**Setting the density of SrSi2 (I4_1/amd) by biaxial strain in the (110) plane**

At which biaxial strain in the (110) plane does the density of SrSi2 (I4_1/amd) come to 3.454 g/cm³, within 0.010 g/cm³? Calculations with PET-OMat-S in UPET 0.3.1 answer this. The set of permitted settings is -3, -1.5, 0, +1.5 and +3 %. Runs outside this set are not possible.

Starting at -3 %, the calculation gives 3.593 g/cm³. The current value is too high. Since stretching a crystal usually lowers its density, the next run uses -1.5 %. It gives 3.522 g/cm³. The last two runs, joined by a straight line, give an estimate of about -0.1 %. The next run is at 0 %, the nearest setting available, and gives 3.456 g/cm³. This satisfies the tolerance, so no further runs are needed. Total: three runs.